At which strain along [001] under uniaxial stress does the transverse strain of SnO2 (rutile) come to -1.04 %? The tolerance is 0.10 %. Runs are done with PBEsol in VASP 6.6.1. Calculations can be done for -3, -1.5, +1.5 and +3 % and for no other settings.

At -1.5 %, the first calculation gives 0.55 %. A crystal that is stretched in one direction usually shrinks across it. The value so far is too high. So +3 % is tried next. It gives -1.08 %. This is close enough. The search is complete after two runs. An interpolated estimate for exactly -1.04 %: about +2.89 %.